Here the goal is a lattice parameter c of 5.41 Å for TlPbI2Br (P4/mmm), within 0.02 Å, and the setting to vary is pressure. All runs use PBEsol in Quantum ESPRESSO. Keep in mind that calculations could only be done for 0, 1.5, 3 and 6 GPa.

I began at 0 GPa and got 5.76 Å.

Here the physics helps: pressure usually shortens the lattice parameters. With the current value too high, the search moves to 1.5 GPa, giving 5.65 Å.

Based on a straight line through the previous two runs, about 4.8 GPa should do it. Running at 6 GPa, the nearest option, gives 5.42 Å.

That matches 5.41 Å within tolerance, so the search is done.